The task is to find the strain along [100] under uniaxial stress at which CsTiICl2 (P4/mmm) has a volume per atom of 29.129 Å³, to within 0.007 Å³. The volume per atom is calculated with PBEsol in GPAW. We are restricted to runs at -2.25, -1.5, -0.75 and 0 %.

The first run, at -2.25 %, gives 29.083 Å³. The value so far is too low. Since stretching a crystal usually gives it more volume, the next setting to try is -0.75 %, which gives 29.177 Å³. A linear estimate based on the last two runs gives about -1.52 %. Running at the nearest setting, -1.5 %, yields 29.131 Å³. No more runs are needed, since this result is within the tolerance of the target.